This protocol describes a search through 13 crystals of space group P-3m1 for a formation energy of -0.80 eV/atom, within 0.07 eV/atom. The candidates are calculated one by one with CP2K at the PBE+D3(BJ) level.

The following table gives the known mean atomic mass of the candidates.

```
candidate,mean atomic mass (u)
Cs5RbI6,125.95
Bi3Te2S,152.37
Ca2Sb2Te5,106.85
SnP,74.84
PbSb4Te7,132.29
CdAu2GeO4,80.37
K2BaS2,55.93
BaMg2Sb2,85.89
SrCd2Sb2,111.19
AlGaCu2O4,35.97
AlGaIn2O4,48.79
Ag2Pb3,167.47
Zn6SeSO4,47.28
```

Earlier results for crystals of space group P-3m1 show that those with a higher mean atomic mass mostly have a higher formation energy. This guides the choice of the next candidate.

We begin with Zn6SeSO4. Result: -0.91 eV/atom.

Since we are below the target, we move to a higher mean atomic mass. K2BaS2, at 55.93 u, gives -1.59 eV/atom.

The result for K2BaS2 moved away from the target, against the rule of thumb. So the mean atomic mass is not all that counts. We continue the search. We are below the target and go to a higher mean atomic mass: the calculation for Ca2Sb2Te5, with a mean atomic mass of 106.85 u, yields -0.78 eV/atom.

That meets the target of -0.80 eV/atom, so the search stops with this crystal.